Problem: at which biaxial strain in the (001) plane does the strain normal to the plane of Sr2NbRuO6 (I4/m) reach 1.122 %, to within 0.100 %? We answer this with PBEsol calculations in VASP 6.6.1. Keep in mind that calculations are available only at -1.5, -0.75, +0.75 and +1.5 %, so the answer has to be one of these settings.

The first run, at +1.5 %, gives -0.883 %. So far the result is too low. Recall that a crystal that is stretched in a plane usually gets thinner across it. Following that, we try +0.75 % next and obtain -0.453 %. The linear estimate through the last two runs is about -2.00 %. At -1.5 %, the nearest setting available, the result is 1.108 %. The target is met within the tolerance, and the search is complete.

The following table gathers every run from the steps above, in the order they were made.

```
strain (%),normal strain (%)
1.5,-0.883
0.75,-0.453
-1.5,1.108
```